Problem: find the biaxial strain in the (001) plane for which the strain normal to the plane of Co2SiGe (P2_1) equals -0.513 % within a tolerance of 0.100 %. Calculations use SevenNet-0 in SevenNet. Consider only -1, -0.5, +0.5 and +1 %, since runs at any other setting are not possible here.

We begin at +1 % and obtain -1.038 %. With the value too low, the next setting is chosen on the side indicated by the fact that a crystal that is stretched in a plane usually gets thinner across it. This is -0.5 %, and the result is 0.570 %. From the last two runs, a linear estimate gives +0.51 %. The run at the nearest setting, +0.5 %, yields -0.537 %. This meets the target of -0.513 % within the tolerance. The search ends after three runs.